Here the aim is to find, among 10 crystals of three elements, one with a maximum zone-centre phonon frequency without LO shift of 764.29 cm⁻¹, within 20.00 cm⁻¹. The calculations use PET-OMat-S in UPET 0.3.1 and cover one candidate at a time. For each candidate, the volume per atom is already known from earlier calculations. The following table gives these values.

| candidate | structure | volume per atom (Å³) |
|---|---|---|
| CoNiPd2 | Cmmm | 13.214 |
| Sc2NiO4 | I4/mmm | 11.178 |
| Cu2AgSn | Ama2 | 16.280 |
| HfNiSi2 | Pmm2 | 14.943 |
| TaVN | P4/nmm | 11.756 |
| CaPd2P2 | I4/mmm | 16.981 |
| GaIn3As4 | Cm | 28.143 |
| LiIn2H6 | P321 | 11.992 |
| ScZnCu | Cmcm | 16.391 |
| ZnFeSn8 | C222 | 24.149 |

The choice is guided by earlier results. For crystals of three elements, those with a larger volume per atom mostly show a lower maximum zone-centre phonon frequency without LO shift. The first calculation is for Cu2AgSn. Its maximum zone-centre phonon frequency without LO shift is 185.59 cm⁻¹. This lies below the target. A crystal with a smaller volume per atom is tried next: Sc2NiO4, at 11.178 Å³. The result is 775.87 cm⁻¹. That matches the target. No further crystal needs to be checked.